### Crystals that contain rhodium with a specified density

Problem: which of 11 crystals that contain rhodium has a density of 6.89 g/cm³ within 0.20 g/cm³? The density is calculated one candidate at a time with PET-OMAD-S in UPET.

For every candidate the mean atomic mass is available in advance:

```
candidate          structure  mean atomic mass (u)
Ga2RhRu              Heusler                  85.9
Al4Co3Rh               Im-3m                  48.5
NbRh                  P4/mmm                  97.9
YGaRh3      cubic perovskite                  93.5
Zr2AlRh4As              R-3m                  87.0
HfInRh2              Heusler                 124.8
Ta3Rh             Cu3Au type                 161.4
HfRh3             Cu3Au type                 121.8
GaRh                   P2_13                  86.3
TaRh3             Cu3Au type                 122.4
AlRh               CsCl type                  64.9
```

In earlier results for crystals that contain rhodium, the density mostly rises with the mean atomic mass: a higher mean atomic mass goes with a higher density. The candidates are chosen accordingly.

The first candidate is Ga2RhRu, with a density of 10.72 g/cm³.

Too high. Next: Al4Co3Rh, with a lower mean atomic mass (48.5 u). Result: 6.83 g/cm³.

The tolerance is met, and this crystal is the one looked for. The search took two runs.